**Cadmium vacancies selected by defect formation energy**

This section identifies which of 11 cadmium vacancies has a defect formation energy of 4.861 eV, within 0.200 eV. The defect formation energy is calculated for one candidate at a time with PET-OMat-S in UPET 0.3.1.

Values of outward shift of the neighbours for the candidates, obtained in earlier calculations, are collected in the table below.

```
candidate   crystal structure                                      defect  mean outward shift of neighbours (Å)
YCdPt                    I4mm                Cd vacancy, cell of 26 atoms                                -0.124
Ga2CdO4                spinel                Cd vacancy, cell of 27 atoms                                 0.051
In2CdS4                spinel                Cd vacancy, cell of 27 atoms                                -0.001
Cd4SeS3                  Pmm2  Cd vacancy (next to 4 S), cell of 31 atoms                                -0.054
Cd7Se2S5                  R3m  Cd vacancy (site 4 of 7), cell of 41 atoms                                -0.021
Cd2GeSnO6                  R3  Cd vacancy (site 2 of 2), cell of 39 atoms                                 0.061
Zr5CdPb3             P6_3/mcm                Cd vacancy, cell of 35 atoms                                -0.097
Cd4Hg2TeS5                 Cm  Cd vacancy (site 1 of 4), cell of 23 atoms                                -0.040
ZnCd6S7                    R3  Cd vacancy (site 2 of 2), cell of 27 atoms                                -0.041
ZnCd2Hg2S5                 Cm  Cd vacancy (site 1 of 2), cell of 49 atoms                                -0.151
CdZnS2                   P3m1                Cd vacancy, cell of 35 atoms                                -0.160
```

For cadmium vacancies, previous results show a higher defect formation energy in most cases where the outward shift of the neighbours is larger. This relation directs the search. The initial calculation, for the Cd vacancy in Zr5CdPb3, yields 0.570 eV. This is too low, so a crystal with a larger outward shift of the neighbours is taken next: the Cd vacancy in Cd2GeSnO6, whose outward shift of the neighbours is 0.061 Å. It gives 4.762 eV. With its result inside the tolerance, this crystal is the one sought, and no further candidates are examined.